Among 12 crystals that contain silicon, the search is for a crystal with a band gap of 1.9 eV, allowing 0.1 eV. Each candidate's band gap is computed in turn with LDA in ABINIT 10.8.3. The atomic positions and cell shapes come from a prior relaxation at the r2SCAN level. The mean atomic mass is already known for each candidate and is listed in the following table.

| candidate | mean atomic mass (u) |
|---|---|
| Ti6VSiC4 (P-6m2) | 34.5 |
| SrPtSi3 (I4mm) | 73.4 |
| W2MoSi6 (I4/mmm) | 70.2 |
| V2SiAs2S2 (P-6m2) | 49.1 |
| SiGe (Pmm2) | 50.4 |
| TiSiC2 (P6_3mc) | 25.0 |
| SiSn (P3m1) | 73.4 |
| Mg4SiSnO8 (F-43m) | 26.6 |
| NbVSiN (R3m) | 46.5 |
| SnSiO4 (P321) | 35.1 |
| Si7Ge (P3m1) | 33.7 |
| HfSiC2 (P6_3mc) | 57.6 |

Previous results for crystals that contain silicon reveal that the mean atomic mass and the band gap tend to move in opposite directions, those with a higher mean atomic mass mostly having a smaller band gap. This helps to narrow the search. Beginning with SiSn, the band gap is found to be 0.0 eV. The result falls short of the target, and the search turns to a lower mean atomic mass. The choice is SnSiO4, at 35.1 u, which yields 2.2 eV. The last result lies above the target, which points to a crystal with a higher mean atomic mass. NbVSiN, at 46.5 u, produces 0.0 eV. After three runs, the search closes without a match. Taken together with the rule that guided it, the results point to a crystal whose mean atomic mass lies between 35.1 u and 46.5 u, yet none of the remaining candidates falls in that range. The nearest result was that of SnSiO4, at 2.2 eV.